## The minimum direct gap of crystals of space group P4/nmm: a targeted search

Among 13 crystals of space group P4/nmm, we seek one whose minimum direct gap equals 0.390 eV within 0.080 eV. The minimum direct gap is computed with PBEsol in VASP, for a single candidate per run. Each candidate is listed below with its mean atomic mass, which is known in advance.

```
candidate  mean atomic mass (u)
SrCdBiF                  107.00
HfPbN2                   103.43
CaHfN2                    61.65
KYTiO4                    34.27
KLaTiO4                   41.41
CsAgCl2                   77.92
RbCaAs                    66.82
BaCdPF                    74.93
SrCdSbF                   85.20
KMgSb                     61.72
CsNaS                     62.65
SrAgSCl                   65.75
RbMgBi                   106.25
```

The choice is guided by earlier results for crystals of space group P4/nmm. In those, crystals with a higher mean atomic mass mostly show a smaller minimum direct gap. We start with CsNaS and obtain a minimum direct gap of 2.647 eV. Since we are above the target, we move to a higher mean atomic mass. SrCdBiF, at 107.00 u, gives 0.412 eV. That meets the target of 0.390 eV, so the search stops with this crystal.